Picking one of the crystals that contain tantalum by its density

The question was which of 15 crystals that contain tantalum had a density of 14.3 g/cm³, within 0.3 g/cm³. We calculated the density one candidate at a time, with PBEsol in VASP.

For each candidate, the mean atomic mass was known in advance. The table gives it.

\begin{tabular}{lrr}
\hline
candidate & structure & mean atomic mass (u) \\
\hline
Ti2TaNbCu2Ru2 & Pmmm & 87.35 \\
ZrTiTa12 & R-3 & 165.04 \\
Ca2TiTaO6 & Fm-3m & 40.50 \\
Ta2Nb & P-3m1 & 151.60 \\
Ta2SiN & P4/mmm & 101.00 \\
TiTaAl2 & I4/mmm & 70.70 \\
ZrTaNb2N4 & Pmm2 & 64.25 \\
Ta2W2CN3 & Fmm2 & 97.95 \\
TaCoSi2 & Pmmm & 74.01 \\
HfTaNb5N7 & Cm & 65.86 \\
TaCoSn2O6 & Fm-3m & 57.33 \\
Zr2TaGe6 & C222 & 88.80 \\
TaNbO4 & P-42\_1m & 56.31 \\
Ta2Nb2C3 & I4/mmm & 83.39 \\
TaB2 & R-3m & 67.52 \\
\hline
\end{tabular}

The choice followed earlier results for crystals that contain tantalum. In these, the density was mostly higher where the mean atomic mass was higher.

A first calculation on TaNbO4 gave a density of 8.0 g/cm³. Below the target. A crystal with a higher mean atomic mass was needed. We took Ta2Nb (151.60 u), which gave 14.3 g/cm³. That was within the tolerance, so this crystal was the one sought. No more crystals were tried.